This run series determines the number of layers at which the band gap of MgBr2 (CdI2 type) reaches 4.85 eV, within 0.01 eV. Each run is a PBE+D3(BJ) calculation in ABINIT. Calculations are restricted to the settings 1, 2, 3 and 4 layers.

The search starts at 3 layers. The result is 4.63 eV. Since the value is too low, the setting has to change. Which way to change it is unknown after one run. The run at 4 layers gives 4.56 eV. The direction was wrong. A run at 2 layers, on the opposite side, follows. The result is 4.69 eV. The last step fell short. The search continues past it, at 1 layer. The calculation gives 4.85 eV. This value lies within the tolerance. The search is complete after four runs.